We calculate the ionisation energy of SnSe2 (CdI2 type) with PBE in GPAW 26.7.0 at several values of the number of layers until it equals 5.70 eV within 0.01 eV. All structures had been relaxed with PBE+D3(BJ) first. Runs can be made at 1, 2, 3 and 4 layers only.

Start at 4 layers, which gives 5.64 eV. With the extreme setting the value is too low, which leaves settings on one side only. 2 layers comes next and gives 5.74 eV. Between 2 layers and 4 layers the target is crossed. At 3 layers: 5.70 eV. The target of 5.70 eV is met within the tolerance, and the search stops here.